Calculations with PBE in VASP are performed on one candidate at a time to find which of 11 crystals of space group P4/mmm that contain oxygen has a minimum direct gap of 2.489 eV, within 0.050 eV. For each candidate, the formation energy obtained in earlier calculations is given in the table below.

```json
[
  {"candidate": "HfPbSO2", "formation energy (eV/atom)": -2.0196},
  {"candidate": "Mg2ScNbO6", "formation energy (eV/atom)": -2.4316},
  {"candidate": "ScTaSn2O6", "formation energy (eV/atom)": -2.2389},
  {"candidate": "Ba2TaInO6", "formation energy (eV/atom)": -2.6054},
  {"candidate": "Ba3ZrHf2O9", "formation energy (eV/atom)": -3.3782},
  {"candidate": "Rb2Hf2O5", "formation energy (eV/atom)": -2.7666},
  {"candidate": "NaSr2Ta3O10", "formation energy (eV/atom)": -2.8696},
  {"candidate": "LuY2ClO4", "formation energy (eV/atom)": -3.2681},
  {"candidate": "CaCdO2", "formation energy (eV/atom)": -1.6803},
  {"candidate": "Ti2SnPbO6", "formation energy (eV/atom)": -2.2544},
  {"candidate": "Ba2NaTa3O10", "formation energy (eV/atom)": -2.8335}
]
```

In earlier results for crystals of space group P4/mmm that contain oxygen, crystals with a higher formation energy were mostly found to have a smaller minimum direct gap, and this was taken into account in choosing the next candidate. The search is begun with Ti2SnPbO6, giving 1.311 eV. The value is too low, and Ba3ZrHf2O9, having a lower formation energy of −3.3782 eV/atom, is therefore examined. It gives 3.523 eV. A straight line through the last two results places the target at a formation energy of about −2.8529 eV/atom. Of the remaining candidates, NaSr2Ta3O10 comes nearest (−2.8696 eV/atom) and gives 2.475 eV. This crystal is therefore the one that was sought, and the search was concluded after three runs.